The question is at which share of Al replaced by In the mean nearest-neighbour distance of AlN (zinc blende) reaches 1.9407 Å, within 0.0100 Å. Calculations with PBEsol in VASP 6.6.1 answer it. Runs are available only at 0, 25, 50, 75 and 100 %.

At 100 %, the first run gives 2.1603 Å.
The starting setting was the most extreme one available. Its value exceeded the target. Settings on the far side do not exist, so the search moved the other way. With 75 %, the value is 2.0072 Å.
The last change helped, but not enough. The next setting is 50 %. There the value is 1.9753 Å.
A straight line through the last two runs reaches the target at about 23 %. The nearest available setting is 25 %. It gives 1.9390 Å.
The search finished after four runs. The last result is within the tolerance.

The table below lists all runs described above, in the order in which they were made.

```
share replaced (%)  mean nearest-neighbour distance (Å)
100                                              2.1603
75                                               2.0072
50                                               1.9753
25                                               1.9390
```